At what biaxial strain in the (0001) plane does the Fermi velocity of WMoN2 (P-3m1) reach 7.596 ×10⁵ m/s within 0.007 ×10⁵ m/s? Runs with rSCAN in Quantum ESPRESSO settle this. Before these calculations, the geometries were relaxed with PBEsol. Calculations are available only at -1, -0.5, 0, +0.5 and +1 %, so the answer must be chosen from these settings.

Starting at +0.5 % gives 7.574 ×10⁵ m/s. With the value below the target and no slope available from one run, a second run is made at +1 %, giving 7.522 ×10⁵ m/s.

With the previous step leading away from the target, a run on the opposite side at 0 % gives 7.609 ×10⁵ m/s. With 7.596 ×10⁵ m/s lying between the results for the adjacent settings 0 % and +0.5 %, and neither result within the tolerance, no setting qualifies. The result for 0 %, 7.609 ×10⁵ m/s, is the closest. Linear interpolation suggests about +0.19 % as the setting that would reach the target.